At which biaxial strain in the (001) plane does the density of AlAgMo2O8 (P2) reach 5.553 g/cm³, within 0.010 g/cm³? This is answered here by calculations with MACE-MPA-0 in MACE. The runs were limited to -4.5, -3, -1.5 and 0 %, and any answer has to be chosen from among these settings.

A first calculation at 0 % yields 5.365 g/cm³. Because stretching a crystal usually lowers its density, a result that is too low tells us which side to search on. The next run uses −1.5 % and gives 5.456 g/cm³. Drawing a straight line through the last two points gives about −3.1 % for the target. The nearest setting we can use is −3 %. It gives 5.547 g/cm³. The run at −3 % gives 5.547 g/cm³, which meets the target. In total the search needed three runs.